On the choice of share of Se replaced by S that gives Ga2CuPSe2 (I-4m2) a desired lattice parameter c

Calculations with r2SCAN in the unnamed code are used to determine the share of Se replaced by S at which Ga2CuPSe2 (I-4m2) attains a lattice parameter c of 16.8222 Å, to within 0.0300 Å. The calculations, however, can be carried out only at the settings 0, 25, 50, 75 and 100 %, and the answer must therefore be sought among these values.

Starting at 75 %, one obtains 16.2876 Å.

The result falls short of the target. With only one run it is not yet known which way the setting should change, so a second run follows at 100 %, and it yields 16.1107 Å.

This moved away from the target, so we turn to the other side and try 25 %, which gives 16.6354 Å.

Since the last step moved towards the target without reaching it, the setting is carried on to 0 %, which yields 16.8092 Å.

This lies within the tolerance, and the search ends here.